At which biaxial strain in the (001) plane does the minimum direct gap of AlInAsP (Pmm2) come to 0.996 eV, to within 0.005 eV? Calculations with revPBE in GPAW 26.7.0 are used to find out. The calculations were performed on structures previously relaxed with PBE. Settings other than -1.2, 0, +1.2 and +2.4 % cannot be run.

The search starts at 0 %, with a result of 0.970 eV.

Too low. With a single point the direction is undetermined, so +2.4 % is tried next and gives 0.902 eV.

The linear estimate is -0.9 %. The next run is therefore at -1.2 %, and it gives 0.994 eV.

The result is within the tolerance, so no further runs are needed. Total: three runs.